Calculations with PBEsol in the unnamed code are used to locate the uniaxial strain along x at which the volume per atom of BN (P6_3/mmc) equals 8.63 Å³ to within 0.01 Å³. Runs are available only at -3, -2.4, -1.8, -1.2, -0.6 and 0 %.

Run 1 at 0 %: 8.68 Å³. The last result is too high. Given that stretching a crystal usually gives it more volume, the search continues with -1.2 %. The result there is 8.58 Å³.

From the last two runs, a straight line places the target at roughly -0.60 %, so the nearest available setting, -0.6 %, is run next and gives 8.63 Å³. The result matches the target of 8.63 Å³ within the tolerance, so the search stops after three runs.